Target: a volume per atom of 11.166 Å³ for WSiC2 (P3m1), within 0.020 Å³. The biaxial strain in the (0001) plane is varied, and each run is calculated with SevenNet-0 in SevenNet. Runs can be made at -3, -2, -1 and 0 % and at no other settings.

Starting at 0 %, the result is 11.537 Å³. As the value is too high and stretching a crystal usually gives it more volume, the next run uses -2 %. The result is 11.289 Å³. The last two runs, joined by a straight line, point to about -3.0 %. The nearest setting, -3 %, gives 11.158 Å³. With the target of 11.166 Å³ met within tolerance, no further run is needed. The search took three runs.